We seek, among 10 films that contain aluminium, a crystal with a surface energy of 1.1 J/m². A deviation of 0.1 J/m² is accepted. Each candidate is calculated separately with MACE-MPA-0+D3(BJ), using MACE. The mean nearest-neighbour distance of each candidate is known from earlier calculations. The values are listed below.

```
candidate,crystal structure,film,mean nearest-neighbour distance (Å)
Al2Ga2GeO8(001),C2/m,22.9 Å,1.8382
Al4InSb4P(100),I-4,9.6 Å,2.5664
Al2CO(11-20),P-6m2,6.9 Å,1.9273
Al2GaIn2As5(010),Cm,8.3 Å,2.4837
AlN(110),zinc blende,9.3 Å,1.8562
Al2GaP3(010),Imm2,17.4 Å,2.3422
Al2In2PN3(010),Cm,7.0 Å,1.9679
ScAlCu2O4(010),C2/m,4.5 Å,1.8515
YScAl2N4(11-20),R-3m,6.2 Å,1.9378
AlInAs2(11-20),P3m1,8.3 Å,2.4971
```

The choice is guided by a trend. For films that contain aluminium, those with a larger mean nearest-neighbour distance mostly show a lower surface energy.

The search starts with Al4InSb4P(100), which gives 0.9 J/m². This is too low. The next candidate should have a smaller mean nearest-neighbour distance. We take Al2GaIn2As5(010), with a mean nearest-neighbour distance of 2.4837 Å. It gives 0.7 J/m². The rule of thumb fails for Al2GaIn2As5(010). Its result lies further from the target. So the mean nearest-neighbour distance is only a partial guide, and the search continues. Since the value is too low, the next candidate is Al2GaP3(010), with a smaller mean nearest-neighbour distance of 2.3422 Å. Its result is 1.1 J/m². This is the crystal we were looking for.